The question addressed here is what pressure gives HfWSiC (R3m) a volume per atom of 13.7 Å³, allowing a deviation of 0.1 Å³. It is answered by calculations with r2SCAN in VASP 6.6.1. The available settings are limited to 0, 5, 10 and 20 GPa.

The search begins at 0 GPa, where the result is 14.2 Å³. So far the value is too high. It is known that pressure lowers the volume per atom. The search therefore continues with 10 GPa, and the result is 13.6 Å³. This value meets the target within the tolerance, and the search is therefore complete. By interpolation between the calculated points, the value 13.7 Å³ corresponds to approximately 8.33 GPa.